The volume per atom of Si2Sn (P3m1) is to be brought to 24.5 Å³, within 0.1 Å³, by choosing the biaxial strain in the (0001) plane. Each run is a GFN1-xTB calculation in tblite 0.8.0. Calculations can only be run at the following settings: -3.6, -2.4, -1.2 and 0 %.

The first run, at 0 %, gives 25.1 Å³. The value so far is too high. Since stretching a crystal usually gives it more volume, the next setting to try is -2.4 %, which gives 24.5 Å³. This falls within the tolerance, which ends the search.